I looked for the strain along [001] under uniaxial stress at which the volume per atom of Cu2OF2 (I4_1/amd) reaches 16.68 Å³, within 0.01 Å³, by calculating it with CHGNet 0.3.0 in the chgnet package. Only -2.4, -1.2, 0, +1.2 and +2.4 % can be used as settings.

At 0 %, the first calculation yields 16.63 Å³.

At this point the result was too low. It is known that stretching a crystal usually gives it more volume, so the next run used +1.2 % and gave 16.68 Å³.

That is close enough to the target of 16.68 Å³, and no further runs were needed.